At which pressure does the phonon-limited resistivity at 300 K of ZrC (rock salt) reach 17.5 μΩ cm, within 0.1 μΩ cm? We answer this with r2SCAN calculations in the unnamed code. Only the settings 0, 2, 4 and 6 GPa are available for runs.

We start at 4 GPa and get 16.9 μΩ cm. The value is too low. With only one run we cannot yet tell which direction raises it, so a second run follows at 0 GPa: 18.1 μΩ cm. A linear estimate from the last two runs points to about 2.0 GPa, so we run at 2 GPa, the closest setting, and get 17.5 μΩ cm. That is close enough to the target of 17.5 μΩ cm, and we are done after three runs.